Determination of the pressure at which Mg2ZnCdS4 (P4mm) attains a given minimum direct gap

At what pressure does the minimum direct gap of Mg2ZnCdS4 (P4mm) come to 1.517 eV? A result within 0.004 eV is accepted, and each run is made with PBE in CP2K. Prior to these calculations, each crystal structure was relaxed with PBEsol. Only a limited set of settings is available for the calculations, namely 0, 1.5, 3 and 4.5 GPa.

At 0 GPa, the calculation yields 1.435 eV.
The first run was made at the extreme setting, and the value obtained is too low. Only settings on one side remain, so 3 GPa is taken next. It gives 1.492 eV.
The linear estimate from the last two runs is about 4.3 GPa. Since 4.5 GPa is the nearest available setting, it is chosen, and it gives 1.518 eV.
This is within the tolerance, and the search is ended.